This search looks for the biaxial strain in the (001) plane that brings the lattice thermal conductivity at 300 K of MgS (rock salt) to 12.58 W/(m K), to within 0.40 W/(m K), using PBEsol in VASP. Because runs can only be performed at -1, 0, +1 and +2 %, the question comes down to choosing among these settings.

Starting at 0 %, the calculation returns 18.09 W/(m K). The result lies above the target. To find out which way to go, a second run is made at +1 %, and it gives 15.22 W/(m K). On a linear estimate, the target lies at about +1.9 %. The nearest setting that can be used is +2 %, and it gives 12.60 W/(m K). That falls inside the tolerance, which brings the search to a close.